### Search among crystals of space group I-4m2 that contain phosphorus for a target band gap

This section describes a search among 14 crystals of space group I-4m2 that contain phosphorus for a band gap of 0.33 eV, with a tolerance of 0.04 eV. Calculations are performed with PBE in CP2K, one candidate at a time.

Earlier calculations provide the volume per atom for each candidate. These values are collected below.

| candidate | volume per atom (Å³) |
|---|---|
| AlB2AsP2 | 15.3 |
| In3Sb2P | 33.2 |
| B3Sb2P | 16.1 |
| InP | 26.7 |
| Ga3AsP2 | 21.9 |
| AlGa4P5 | 21.0 |
| Ga3SbP2 | 23.8 |
| AlGa2As2P | 22.8 |
| Al5SbAs2P2 | 23.7 |
| Al2InSbP2 | 25.7 |
| In3SbP2 | 29.9 |
| In5SbAs2P2 | 29.8 |
| Ga5SbAs2P2 | 23.9 |
| Al8Sb4AsP3 | 25.7 |

Earlier results for crystals of space group I-4m2 that contain phosphorus show that those with a larger volume per atom mostly have a smaller band gap. This is used to guide the choice of candidates.

For In3SbP2, the first candidate, the calculated band gap is 0.00 eV. This result is below the target, so a crystal with a smaller volume per atom is taken next: InP, whose volume per atom is 26.7 Å³. It gives 0.33 eV. This is within the tolerance around the target of 0.33 eV, so this crystal is the one sought. The search is ended after two runs.